Search over share of S replaced by Te for a set band gap of BaS (rock salt)

The question is which share of S replaced by Te brings the band gap of BaS (rock salt) to 1.918 eV, within 0.050 eV. Calculations with PBEsol in Quantum ESPRESSO answer it. The set of possible settings is limited to 0, 25, 50, 75 and 100 %.

First setting: 0 %. Result: 2.015 eV.

The first setting lay at the edge of the range. The resulting value was too high. The search could only continue in one direction. It continued with 25 %. The value there is 1.741 eV.

The search finds no suitable setting. 0 % and 25 % are adjacent, and 1.918 eV lies between their results. Both miss the tolerance. The best of the two is 0 %, at 2.015 eV. A linear estimate places the target at about 9 %.